**Matching a set minimum direct gap among crystals of space group R-3c**

This search goes through 10 crystals of space group R-3c, one at a time, until one shows a minimum direct gap of 1.119 eV within 0.100 eV. Method: PBEsol+D3(BJ) in GPAW. The crystal structures had been relaxed with PBEsol before these calculations. For guidance, the known mean atomic mass of all candidates:

| candidate | mean atomic mass (u) |
|---|---|
| AlGaO3 | 28.9 |
| NaNO3 | 17.0 |
| Ga2S3 | 47.1 |
| CdCO3 | 34.5 |
| AgNO3 | 34.0 |
| In2O3 | 55.5 |
| LiNO3 | 13.8 |
| Cs6Br4O | 103.0 |
| Al2O3 | 20.4 |
| AlGaS3 | 38.6 |

Earlier results for crystals of space group R-3c show that those with a higher mean atomic mass mostly have a smaller minimum direct gap. This guides the choice.

The search begins with CdCO3, whose minimum direct gap is 3.673 eV.

Since the value is too high, In2O3 is tried next for its higher mean atomic mass of 55.5 u. It gives 1.153 eV.

This is the crystal sought, and the search ends.